Adjusting biaxial strain in the (0001) plane to reach a target strain normal to the plane in C (R-3m)

The aim of this series is to determine at which biaxial strain in the (0001) plane the strain normal to the plane of C (R-3m) reaches -0.145 %, within 0.040 %. Calculations with GFN1-xTB in tblite 0.8.0 are used to answer this. The runs are restricted to -2, -1, +1 and +2 %, and no other settings are available.

The initial run was made at +2 % and produced -0.279 %. It is established that a crystal that is stretched in a plane usually gets thinner across it. Given that the value so far is too low, the next setting to examine is +1 %, and its result is -0.152 %. This lies within the tolerance of the target, and the search is concluded after two runs.